The question here is at which pressure the mean nearest-neighbour distance of GeBr4 (P2_1/c) reaches 2.289 Å, within 0.001 Å, and we answer it with rev-vdW-DF2 calculations in Quantum ESPRESSO. What we have to work with is a fixed set of settings, namely 0, 1, 2 and 3 GPa.

We start at 0 GPa, which gives 2.302 Å. The value so far is too high, and since pressure usually brings the atoms closer together, the next setting to try is 1 GPa, which gives 2.297 Å. A straight line through the last two runs reaches the target at about 2.6 GPa. The nearest setting we can use is 3 GPa, and it gives 2.289 Å. That is close enough, and with three runs made the search is finished.